Here the task is to find, among 8 crystals of space group P-4m2 that contain antimony, a crystal whose formation energy is 0.085 eV/atom, with a tolerance of 0.009 eV/atom. Each candidate is calculated separately with PBEsol, running VASP.

From earlier calculations I already know the mean nearest-neighbour distance of each candidate:

```
candidate    mean nearest-neighbour distance (Å)
NaIn3Sb2Te2                               2.8447
AlBiSb2                                   2.7691
InNiSb2                                   2.5428
In3AgSb2Te2                               2.7866
In3AuSb2Te2                               2.7748
Al2GaIn3Sb6                               2.7122
Mn2NiCuSb2                                2.5426
In3CuSb2Te2                               2.7207
```

I rely on a pattern seen earlier for crystals of space group P-4m2 that contain antimony: those with a larger mean nearest-neighbour distance mostly show a lower formation energy.

1. I start with In3AgSb2Te2, whose formation energy comes out at -0.140 eV/atom.
2. The result is too low. The next candidate should have a smaller mean nearest-neighbour distance, so I take InNiSb2, with 2.5428 Å, and obtain 0.087 eV/atom.

This is near enough to 0.085 eV/atom, and I take this crystal as the one sought.